Looking through single layers that contain selenium for a given electron affinity

Which of these 17 single layers that contain selenium has an electron affinity of 4.13 eV, within 0.10 eV? The electron affinity is calculated for one candidate at a time with r2SCAN in VASP 6.6.1. Relaxation of the structures was done separately, with PBEsol. We have the band gap for all candidates from earlier calculations. They are listed here.

```
candidate     band gap (eV)
Sn2SeS                 1.29
Mo3Te2Se4              1.53
Hf3Se2S4               1.07
InSe                   2.14
SnPbSeS                1.39
GeSn3TeSe4S3           0.57
Sc2ZnSe4               1.33
GeSnSe4                0.48
HfSn3Se3S5             0.74
Ti2SeS3                0.65
Zr3Se2S4               0.95
ScSb3Te3Se3            0.85
Al4Te2SeS              2.09
ZrHf2SeS5              1.33
PtSnSe4                1.07
SbAsTe2Se              0.92
Zr3SeS5                1.27
```

Earlier results for single layers that contain selenium show that those with a larger band gap mostly have a smaller electron affinity. We use this to choose the next candidate. The first candidate is ZrHf2SeS5. Its electron affinity comes out at 5.14 eV. That is too high, so next is a crystal with a larger band gap. This is InSe, at 2.14 eV, and it gives 4.14 eV. This is the crystal we were looking for, so the search stops here.